# Looking through crystals of space group Im-3m that contain lithium for a given Young's modulus

Of 10 crystals of space group Im-3m that contain lithium, I want the one whose Young's modulus is 10.94 GPa, within 2.00 GPa. Calculations with PET-OMat-S in UPET are done for one candidate at a time.

Below, the candidates are listed with their mean nearest-neighbour distance, taken from earlier calculations.

```
candidate  mean nearest-neighbour distance (Å)
Li4Mg3Bi                                  2.98
Li3MgAg4                                  2.80
LiMg3Ag4                                  2.86
LiMg4B3N6                                 1.67
NaLi7                                     3.06
LiZn3Ag4                                  2.75
Na5Li3                                    3.41
Li3GdAg4                                  2.94
Li3ZnAg4                                  2.74
Li4Pt                                     2.52
```

For crystals of space group Im-3m that contain lithium, earlier results suggest that a larger mean nearest-neighbour distance mostly goes with a lower Young's modulus, and the choice of candidates follows this.

1. Starting with LiMg3Ag4, the Young's modulus is 58.73 GPa.
2. Above target. The next choice is Na5Li3, with a larger mean nearest-neighbour distance of 3.41 Å, giving 9.18 GPa.

So this is the crystal that fits the target of 10.94 GPa. The search ends after two runs.